**Biaxial strain in the (10-10) plane as a control on the in-plane stress of AlN (P6_3/mmc)**

For AlN (P6_3/mmc), the question is which biaxial strain in the (10-10) plane yields an in-plane stress of -2.68 GPa within 0.50 GPa. Calculations with rev-vdW-DF2, carried out in CP2K, provide the answer. No settings other than -1.5, -0.75, +0.75 and +1.5 % were considered in the runs.

The search opens with a run at +0.75 %, which gives 2.26 GPa. The current value is too high, and the physics offers a clear guide here: more stretching needs more tensile stress. Following this, the search turns to -0.75 %, where the value is -2.35 GPa. That result is close enough to the target, so no further runs are needed. In total the search took two runs.